Target: a minimum direct gap of 0.71 eV (tolerance 0.03 eV) for WMoTe2Se2 (P-6m2), to be reached by adjusting the biaxial strain in the (0001) plane. Method rev-vdW-DF2, code Quantum ESPRESSO. The available settings are -2.4, -1.2, 0, +1.2 and +2.4 %, and runs at any other setting are not possible.

The first run, at 0 %, gives 0.42 eV. The value is too low, and a single point gives no direction. A second run at +2.4 % gives 0.19 eV. The last two results, joined by a straight line, reach the target at about -3.0 %. At -2.4 %, the nearest available setting, the result is 0.70 eV. That meets the target of 0.71 eV. Search complete.

The runs are summarized below in the order in which they were performed.

```json
[
  {"strain (%)": 0, "minimum direct gap (eV)": 0.42},
  {"strain (%)": 2.4, "minimum direct gap (eV)": 0.19},
  {"strain (%)": -2.4, "minimum direct gap (eV)": 0.70}
]
```